In this example, the pressure is sought at which the band gap of LaNb2AgO7 (I-4m2) reaches 2.180 eV, within 0.040 eV. The question is answered by calculations with B3LYP in the unnamed plane-wave code. Before these calculations, the crystal structures had been relaxed with PBEsol. Calculations can be run only at the following settings: 0, 2.5, 5, 7.5 and 10 GPa.

To begin with, a calculation is made at 5 GPa. It gives 2.331 eV. The result is too high, but with only one run it is not known which way the setting should be changed. A second run is therefore made at 7.5 GPa, and 2.156 eV is obtained. The result is close enough to the target, 2.180 eV, and no further runs are needed. In total, two runs were made.